Using VASP 6.6.1 with PBEsol, the Debye temperature is calculated for one candidate at a time, to find which of 14 crystals that contain oxygen has a value of 620 K, within 20 K.

Each candidate's mean atomic mass is known in advance and appears in the table below.

```
candidate         structure  mean atomic mass (u)
BaTaNO2              P4/mmm                    73
GeO2                   Pa-3                    35
K2TaBiO6              Fm-3m                    56
SrHf2PbO6            P4/mmm                    75
YCuO3      cubic perovskite                    40
AlCuO2                 R-3m                    31
ZrWMoO8                  Cm                    45
Zn2GeSnO6              C2/m                    42
Sc2TiSiO7                Cm                    25
CdCoO2               P4/mmm                    51
Si2GeSnO8               P-1                    31
ZrGe2SnO8              C222                    40
PbGeO3                 C2/m                    66
LiTaO3                  R3c                    47
```

Earlier results for crystals that contain oxygen show that those with a higher mean atomic mass mostly have a lower value of the Debye temperature. This was used to guide the choice of candidates. Starting with ZrWMoO8, the Debye temperature comes out as 271 K. Since the result is below the target, a crystal with a lower mean atomic mass is chosen next. This is AlCuO2, whose mean atomic mass is 31 u, and it gives 620 K. This matches the target of 620 K within the tolerance, so the search among the crystals ends here.